A search over crystals that contain zinc for a chosen density

Which of 12 crystals that contain zinc has a density of 4.322 g/cm³, give or take 0.060 g/cm³? To answer this, we calculate the density of one candidate after another, using PBEsol+D3(BJ) in GPAW 26.7.0.

To guide the choice, the table below lists the mean atomic mass of each candidate, which is already known.

| candidate | mean atomic mass (u) |
|---|---|
| ZnCdHgTe3 (P3m1) | 126.9 |
| Zn3BeSe4 (P3m1) | 65.1 |
| ZnCd3TeSe3 (P3m1) | 95.9 |
| CaZn2SeS2 (P3m1) | 52.3 |
| Cu2ZnSnSe4 (I-42m) | 78.4 |
| Cu2ZnSnSe4 (I-4) | 78.4 |
| ZnSnAs2 (R3m) | 83.5 |
| Zn2SeS (P3m1) | 60.4 |
| ZnS (P6_3mc) | 48.7 |
| MgZnSe2 (P-6m2) | 61.9 |
| ZnSe (zinc blende) | 72.2 |
| Zn4SeS3 (P-43m) | 54.6 |

We can guide the search with a trend seen in earlier results for crystals that contain zinc: where the mean atomic mass is higher, the density is mostly higher as well.

The first candidate is ZnCdHgTe3, and the calculation gives 6.834 g/cm³. Too high. A crystal with a lower mean atomic mass should bring us closer, so we try MgZnSe2 with 61.9 u, which gives 4.601 g/cm³. A straight line through the last two results puts the target at a mean atomic mass of about 53.8 u. Nearest remaining: Zn4SeS3 (54.6 u), which gives 4.669 g/cm³. Against our expectation, the result for Zn4SeS3 moved away from the target, a reminder that the mean atomic mass is only a rough guide. The search continues. Since we are above the target, the next candidate should have a lower mean atomic mass. We choose ZnS, whose mean atomic mass is 48.7 u, and get 4.332 g/cm³. That makes this crystal the one sought, and no further candidates need to be checked.